Ca3PbO (Pm-3m): choice of pressure for a target density

PBEsol calculations in VASP are used to find the pressure that gives Ca3PbO (Pm-3m) a density of 5.392 g/cm³. A result within 0.010 g/cm³ counts as a match. Runs are available only at 0, 1, 2 and 3 GPa.

Starting at 0 GPa gives a value of 5.147 g/cm³. The last result was too low. The choice of the next setting follows from the fact that pressure raises the density. That setting is 2 GPa. It yields 5.316 g/cm³. By a straight line through the last two results, the target lies at about 2.9 GPa. 3 GPa is the nearest setting that can be used. It gives 5.395 g/cm³. This lies close enough to the target of 5.392 g/cm³. The search stops after three runs.